Screening crystals of space group Imm2 for a chosen value of effective electron mass

This entry records a search among 14 crystals of space group Imm2 for an effective electron mass of 0.268 mₑ, within 0.020 mₑ. I run PBEsol in the unnamed plane-wave code for one candidate at a time.

Below is the band gap of each candidate, taken from earlier calculations.

| candidate | band gap (eV) |
|---|---|
| MgZnHgTe3 | 0.673 |
| Mg2Zn2CdS5 | 2.047 |
| LuYSc2O6 | 3.390 |
| Lu2Sc2Ga2InN7 | 0.942 |
| Ga2In3P5 | 0.853 |
| Al3In2As3P2 | 0.884 |
| Zr3Ge3N8 | 0.790 |
| Sr2Ca2Sb2O | 0.781 |
| Sr2Ca2Bi2O | 0.718 |
| Mg2ZnCd2S5 | 1.922 |
| AlBi3O6 | 1.240 |
| SiGe2SnO8 | 1.758 |
| MgZn4S3O2 | 0.776 |
| LuYGa2O6 | 3.718 |

Among crystals of space group Imm2, a larger band gap has mostly gone with a larger effective electron mass in earlier results, so I let that guide which candidate to try.

The first candidate is LuYGa2O6, and its effective electron mass comes out as 0.411 mₑ. To bring the value down I go to a smaller band gap: LuYSc2O6 at 3.390 eV gives 0.580 mₑ. The rule of thumb fails for LuYSc2O6: the result moved away from the target. Clearly the band gap is not all that matters. I keep searching. To bring the value down I go to a smaller band gap: SiGe2SnO8 at 1.758 eV gives 0.255 mₑ. The result is close enough to 0.268 mₑ, which makes this the crystal I was after.